### Choosing the strain along [100] under uniaxial stress to tune the density of states near the Fermi level of Ta3NbP4 (Pm)

We searched for the strain along [100] under uniaxial stress that brings the density of states near the Fermi level of Ta3NbP4 (Pm) to 0.370 states/eV per atom within 0.004 states/eV per atom, using PBE in VASP. The possible settings are -2.4, -1.2, 0, +1.2 and +2.4 %, and no others.

At 0 %, the starting value is 0.392 states/eV per atom.

Since the value is too high and one run leaves the direction open, we test -2.4 % and get 0.353 states/eV per atom.

A straight line through the last two runs reaches the target near -1.4 %. The nearest available setting, -1.2 %, gives 0.369 states/eV per atom.

After three runs, -1.2 % gives 0.369 states/eV per atom, which meets the target.